Tuning the lattice parameter a of ZrH2 (I4/mmm) by pressure

For ZrH2 (I4/mmm), at which pressure does the lattice parameter a come to 3.5164 Å within 0.0040 Å? This is settled by PBEsol calculations in the unnamed plane-wave code. The set-up allows 0, 4, 8 and 16 GPa only, so any answer has to come from one of these.

At 16 GPa the calculation returns 3.4436 Å. Because pressure usually shortens the lattice parameters, and the current value is too low, 4 GPa is the setting to try next. It gives 3.4949 Å. The last two runs, joined by a straight line, point to roughly -1.0 GPa. Running at 0 GPa, the nearest available, gives 3.5163 Å. This meets the target of 3.5164 Å to within the tolerance, and the search ends.